The biaxial strain in the (001) plane at which Sc2Si2O7 (C2/m) reaches a desired band gap

To find where the band gap of Sc2Si2O7 (C2/m) comes to 4.328 eV, within 0.010 eV, we vary the biaxial strain in the (001) plane and calculate each setting with PBE in GPAW. Each candidate setting must come from this list: 0, +1, +2 and +3 %.

The first run, at +1 %, gives 4.287 eV. The value falls short, but a single point gives no direction. A second run at 0 % yields 4.323 eV. This result lies close enough to the target of 4.328 eV, and the search ends after two runs.